Searching among films that contain nickel for a wanted work function

I tried to identify which of 12 films that contain nickel has a work function matching 5.275 eV within 0.020 eV. For this I ran r2SCAN calculations in VASP 6.6.1, one candidate at a time.

I started from earlier calculations of the mean nearest-neighbour distance, which I collected for all candidates in this table:

| candidate | crystal structure | film | mean nearest-neighbour distance (Å) |
|---|---|---|---|
| Al2NiRh(110) | P4/mmm | 6.2 Å | 2.478 |
| NiAs(10-10) | NiAs type | 9.4 Å | 2.367 |
| NiB(001) | Cmcm | 10.4 Å | 1.928 |
| AlNiCu(110) | I4mm | 6.2 Å | 2.417 |
| InNi(110) | CsCl type | 6.6 Å | 2.643 |
| CoNi3Si4(110) | Pmc2_1 | 8.5 Å | 2.230 |
| NiPdGe2(010) | Pmc2_1 | 12.0 Å | 2.400 |
| Ni2Cu5(001) | C2/m | 14.9 Å | 2.467 |
| TiAl2CoNi2(010) | Amm2 | 8.1 Å | 2.357 |
| CoNiSi2(010) | Pmn2_1 | 5.2 Å | 2.252 |
| Al2CoNi(110) | P4/mmm | 4.0 Å | 2.449 |
| NiAuSn(001) | I4/mmm | 6.3 Å | 2.653 |

Among films that contain nickel, a larger mean nearest-neighbour distance mostly goes with a smaller work function, according to earlier results. This helped me decide which candidate to try.

I started with Al2CoNi(110), which gave 4.801 eV. The value was too low. I therefore picked CoNi3Si4(110), with a smaller mean nearest-neighbour distance of 2.230 Å, and got 4.710 eV. With CoNi3Si4(110), the search moved away from the target instead of closer, so the mean nearest-neighbour distance is not all that counts. I still went on with the search. To bring the result up, I went to NiB(001), which has a smaller mean nearest-neighbour distance (1.928 Å). Its result was 5.272 eV. That meets the target of 5.275 eV within the tolerance, so this is the crystal I wanted, found after three runs.